**Searching crystals that contain arsenic for a target Young's modulus**

The target is a Young's modulus of 84.0 GPa, with a tolerance of 3.0 GPa. We compute candidates from 13 crystals that contain arsenic one after the other, using PET-MAD-S 1.6 in UPET.

The following table gives the volume per atom of the candidates, as obtained in earlier calculations.

```
candidate	structure	volume per atom (Å³)
Ga2InBi2As	I-4m2	30.8
CsKCa2As2	Pmmm	38.3
AlGaIn4As6	Cm	26.5
Ga5SbAs2P2	Imm2	22.8
Bi7As	R3m	35.1
In5As3P2	Imm2	27.3
Al5B2As5P2	R3m	19.6
Cs2LiAsBr6	P4/mmm	32.4
Al2In3As2P3	R3m	24.6
In4AsP3	P-43m	26.4
BeHgSn2As4	I-4	25.2
Al6SbAs3P2	Cm	23.1
AlAs	NiAs type	18.2
```

Among crystals that contain arsenic, a larger volume per atom has mostly gone together with a lower Young's modulus in earlier results, and the search makes use of this.

The first candidate is Al6SbAs3P2, and its Young's modulus comes out as 99.1 GPa.

To lower the result, we pick In4AsP3, whose volume per atom is larger at 26.4 Å³. The calculation gives 73.5 GPa.

Drawing a straight line through the last two results, we expect the target at a volume per atom of about 25.0 Å³. The nearest candidate left is BeHgSn2As4 (25.2 Å³), which yields 80.5 GPa.

Too low. Next comes Al2In3As2P3, with a smaller volume per atom of 24.6 Å³. We obtain 83.7 GPa.

That is within the tolerance, so the search has found its crystal.